The task is to find the share of Mg replaced by Zn at which MgTe (NiAs type) has a lattice parameter a of 4.177 Å, within 0.009 Å. The calculations use LDA in CP2K. The available settings are limited to 0, 16.7, 50, 83.3 and 100 %.

The first run, at 50 %, gives 4.117 Å. This is below the target. To learn which way to go, a second run is made at 83.3 %. It gives 4.022 Å. By a straight line through the last two results, the target lies at about 29 %. The nearest setting available is 16.7 %. There the result is 4.158 Å. The linear estimate from the last two runs is about 7 %. The next run uses the nearest available setting, 0 %, and gives 4.180 Å. This is within the tolerance of the target. The search ends with four runs in total.